Matching a set volume per atom within crystals of four elements

Among 11 crystals of four elements, a volume per atom of 8.4 Å³ (tolerance 0.4 Å³) is sought. Each candidate is calculated in turn with PBE+U using VASP 6.6.1.

For all candidates, the mean atomic mass is known beforehand:

| candidate | structure | mean atomic mass (u) |
|---|---|---|
| GdFeGe2O7 | Cmme | 43 |
| EuHfSe2S | Pnma | 104 |
| V2FeO3F3 | P2_1 | 29 |
| TiMnTlO4 | Pnma | 53 |
| NbCoCuO4 | P4_122 | 40 |
| Ba2NaMn3O6 | Fmmm | 47 |
| Cs3LiCrO4 | C2/c | 58 |
| Zn3FeCo3O8 | C2/m | 37 |
| FeCo3Ge2O8 | C2/m | 36 |
| MgNiB3O7 | Cmme | 19 |
| Na3Tl3FeO4 | P6_3mc | 73 |

For crystals of four elements, previous results link a higher mean atomic mass to a larger volume per atom in most cases, which informs the next choice. Run 1 is TiMnTlO4. Its volume per atom is 14.3 Å³. Too high. The next choice is V2FeO3F3, whose mean atomic mass is lower at 29 u. It yields 11.7 Å³. To bring the value down, MgNiB3O7 is taken next, with a lower mean atomic mass of 19 u. It gives 8.5 Å³. The target value 8.4 Å³ is met by this crystal, and the search stops.